**Al4AsP3 (R3m): band gap controlled by share of As replaced by Sb**

The aim was to find the share of As replaced by Sb for which the band gap of Al4AsP3 (R3m) equals 0.325 eV within 0.070 eV. All runs used r2SCAN in GPAW. Calculations are available only at the following settings: 0, 33.3, 66.7 and 100 %.

We began at 0 %, which yields 1.675 eV.

A value above the target at the limiting setting restricted the search to the settings on the opposite side. Accordingly, 66.7 % was chosen for the second run, and it gave 0.844 eV.

The last step went in the right direction but not far enough, so the next run was made further on, at 100 %. It gives 0.370 eV.

This agrees with the target of 0.325 eV within the tolerance, and the search ends after three runs.